Locating the pressure at which SnTe (rock salt) attains a target Poisson's ratio

For SnTe (rock salt), the pressure required for a Poisson's ratio of 0.280 within 0.004 is located by successive PBEsol runs in Quantum ESPRESSO 7.5. Calculations are available only at the following settings: 0, 1.5, 3 and 6 GPa.

Starting at 0 GPa, the calculation returns 0.237. An extreme setting was tried first. Its result was too low, which leaves only the settings on one side of it. Of these, 1.5 GPa is run next and gives 0.253. A linear fit to the two most recent results places the target near 4.0 GPa. At 3 GPa, the nearest setting available, the result is 0.266. From a straight line through the last two runs, the target lies at about 4.6 GPa. The run at 6 GPa, the closest available setting, gives 0.287. The target of 0.280 falls between the results of the adjacent settings 3 GPa and 6 GPa, and neither result lies within the tolerance, so no setting qualifies. The best available is 6 GPa, giving 0.287. Interpolating linearly gives an estimate of about 5.0 GPa.